**Screening crystals with the cubic perovskite structure by Young's modulus**

Target: a Young's modulus of 152 GPa, within 9 GPa. Candidates: 14 crystals with the cubic perovskite structure. Method: MACE-MPA-0 in MACE 0.3.16, one calculation per candidate. Earlier calculations already give the formation energy of each candidate:

```
candidate,formation energy (eV/atom)
AlBiO3,-2.16
AlRuO3,-1.16
YAlO3,-3.34
ZrSnO3,-2.41
KNbO3,-2.59
CaHfO3,-3.41
RbPbBr3,-1.40
CsGaCl3,-1.48
BaZrO3,-3.38
TiGeO3,-2.08
MgTaO3,-2.39
SrGeS3,-0.77
ZrGeO3,-2.09
NaNbO3,-2.56
```

Previous results for crystals with the cubic perovskite structure point to a simple pattern. Where the formation energy is higher, the Young's modulus is mostly lower, and the search follows that.

Candidate one is SrGeS3, and it gives 62 GPa.

That is too low, so a crystal with a lower formation energy is next: RbPbBr3, whose formation energy is −1.40 eV/atom. It gives 19 GPa.

Contrary to the rule of thumb, RbPbBr3 moved the result away from the target. Other factors besides formation energy are at work, so the search continues. Since the value falls short, we turn to KNbO3, with a lower formation energy of −2.59 eV/atom. The result is 251 GPa.

Using a linear estimate, a formation energy of about −2.08 eV/atom should hit the target. The best match left is TiGeO3, with −2.08 eV/atom, and its result is 160 GPa.

That is a match, which ends the search after four runs.